The aim is to find the pressure at which BaF2 (fluorite) has a heat capacity at 300 K of 23.87 J/(K·mol of atoms) to within 0.07 J/(K·mol of atoms). Each run is a PBEsol calculation in VASP 6.6.1. Calculations are available only at 0, 4, 8 and 12 GPa.

A first calculation at 4 GPa returns 23.27 J/(K·mol of atoms). With the value too low and only one point so far, the next calculation is placed at 0 GPa, which yields 23.88 J/(K·mol of atoms). The tolerance is met, and the search concludes. Between the runs, interpolation gives about 0.07 GPa for exactly 23.87 J/(K·mol of atoms).